A target volume per atom among crystals that contain gallium

Target: a volume per atom of 22.66 Å³, within 0.60 Å³, among 14 crystals that contain gallium. Each candidate is calculated in turn using PET-OMAD-S in UPET. Known values of mean atomic mass for all candidates are as follows.

```
candidate   structure  mean atomic mass (u)
Ga2InCuO4       P-6m2                  47.7
Y2Sc3GaN6          R3                  38.9
AlGa2InAs4      P-4m2                  72.6
GaIn2SbP2        Imm2                  80.5
Y3GaN4             Pm                  49.1
AlGa2InP4          Cm                  50.6
Ga2In3Sb4N        R3m                  98.5
Al5GaAs2P4         Pm                  39.9
Ta6GaPt          Pm-3                 168.8
AlGa2P3         I-4m2                  43.2
Sc2GaInO6          R3                  37.0
AlGa4InP6          Cm                  50.5
Ca6GaAu          C2/m                  63.4
GaAlAs2        Pmn2_1                  61.6
```

For crystals that contain gallium, earlier data link a higher mean atomic mass to a larger volume per atom in most cases, and this steers the selection.

Candidate one is Ga2InCuO4: 11.85 Å³. Too low, so the search moves to a higher mean atomic mass and takes Ga2In3Sb4N, with 98.5 u. The result is 27.95 Å³. A straight line through the last two results puts the target at a mean atomic mass of about 81.8 u. Of those left, GaIn2SbP2 comes nearest (80.5 u) and gives 26.18 Å³. Above target. Next is GaAlAs2, whose mean atomic mass is lower, at 61.6 u. It returns 22.83 Å³. This crystal is the one sought, and the search ends.